We search 11 crystals of three elements for an effective hole mass of 1.53 mₑ, within 0.09 mₑ, calculating one candidate after another with revPBE as implemented in GPAW. The geometries were taken from an earlier relaxation carried out with PBEsol. The minimum direct gap of every candidate is already known from earlier calculations. The table below collects these values.

| candidate | structure | minimum direct gap (eV) |
|---|---|---|
| LaAlO3 | P3m1 | 2.775 |
| Ga5As3P2 | Cm | 1.130 |
| Zn2HgTe3 | I-4m2 | 0.601 |
| LaTaO4 | P-4m2 | 2.607 |
| ScTaO4 | P-4m2 | 3.005 |
| TlBiI4 | Cmmm | 0.991 |
| ZrSO | P2_13 | 3.144 |
| SrClF | P4/nmm | 6.066 |
| LaLuO3 | P3m1 | 4.444 |
| Li2SO4 | Cmcm | 6.832 |
| Mg2HgTe3 | I-4m2 | 1.161 |

For crystals of three elements, a larger minimum direct gap has mostly gone along with a larger effective hole mass in earlier results. That trend guides which candidate to try. First up is LaAlO3, which gives 1.19 mₑ. With the result below the target, we try ZrSO, whose minimum direct gap of 3.144 eV is larger. Its result is 0.65 mₑ. Here the trend fails: ZrSO lands further from the target, so factors other than the minimum direct gap must play a part. The search goes on. With the result below the target, we try LaLuO3, whose minimum direct gap of 4.444 eV is larger. Its result is 1.20 mₑ. The value falls short, so we move to SrClF, with a larger minimum direct gap of 6.066 eV, and obtain 1.55 mₑ. That makes it the crystal the search was after, and it ends after four runs.